Question: at which strain along [1-100] under uniaxial stress does the uniaxial stress of InP (wurtzite) reach 0.596 GPa, within 0.100 GPa? Calculations with GFN1-xTB in tblite 0.8.0 are used to find out. Calculations are limited to -1.6, -0.8, +0.8 and +1.6 %.

Beginning with −0.8 %, the value comes out at −0.582 GPa. Current value too low. As more stretching needs more tensile stress, +0.8 % is the setting to try now. It gives 0.584 GPa. Target reached, and the search ends after two runs.